At which pressure does the lattice parameter c of BaCaHf2O6 (Pmm2) come to 5.88 Å, within a tolerance of 0.01 Å? This is established through calculations with PBEsol using GPAW 26.7.0. Results can be obtained at 0, 2, 4 and 6 GPa, and at no other settings.

A first calculation is carried out at 0 GPa and returns 5.90 Å. The result so far is too high. The relation that pressure usually shortens the lattice parameters determines the side on which the search continues, and the calculation at 2 GPa yields 5.87 Å.

At 2 GPa, the calculation gives 5.87 Å, which meets the target. This completes the search after two runs. Interpolating between the calculated points, the target of exactly 5.88 Å would be reached at approximately 1.33 GPa.